The question addressed is which share of In replaced by Al gives GaIn2As3 (Imm2) a lattice parameter a of 4.0601 Å to within 0.0090 Å. The answer comes from a series of PBEsol calculations in GPAW. The available settings are 0, 25, 50, 75 and 100 %, and runs at any other setting are not possible.

A first calculation at 25 % yields 4.1527 Å. This is too high, and a single run does not show which way the setting should move, so a second run follows at 50 %. It gives 4.1085 Å. From the last two points, a linear estimate places the target at roughly 77 %. The run at 75 %, the closest setting on offer, returns 4.0649 Å. This meets the target within the allowed tolerance, and the search ends with three runs in total.